I searched 9 point defects in crystals that contain selenium for a change in volume per atom of 4.0 %, allowing 0.1 %. The calculations were made with SevenNet-l3i5+D3(BJ) in SevenNet 0.13.0, one candidate after another.

The following table gives the distance to the site's neighbours of the candidates, taken from earlier calculations.

```
candidate   crystal structure                                                                 defect  mean distance to neighbours (Å)
In4Se3S                  P3m1                                                               16.7% Br                           2.9286
ZnSe                 wurtzite  Sb-doped, +0.75% biaxial strain in the (0001) plane, cell of 36 atoms                           2.5409
Ga3InSe4                 P3m1                                             Pb-doped, cell of 32 atoms                           2.7698
SiSe2                    Ibam                        12.5% Al, +1% biaxial strain in the (100) plane                           2.4124
Cd2TeSe                  P3m1                                             As-doped, cell of 36 atoms                           2.5696
HgSe                   P3_221                                              S-doped, cell of 24 atoms                           2.4495
ZrHfSnSe6                P3m1                                             As-doped, cell of 36 atoms                           2.7177
BaGa4Se7                   Pc                                              I-doped, cell of 24 atoms                           2.7736
Ga2In2Se3S               P3m1                                             Ge-doped, cell of 32 atoms                           2.5853
```

Among point defects in crystals that contain selenium, a larger distance to the site's neighbours has mostly gone together with a larger change in volume per atom in earlier results, and this guided the search.

I began with Ge-doped Ga2In2Se3S, whose change in volume per atom came out as 0.3 %. Since this falls short of the target, I turned to a crystal with a larger distance to the site's neighbours, namely I-doped BaGa4Se7 (2.7736 Å), and obtained 4.0 %. The search can stop here, as this crystal matches the target value, 4.0 %.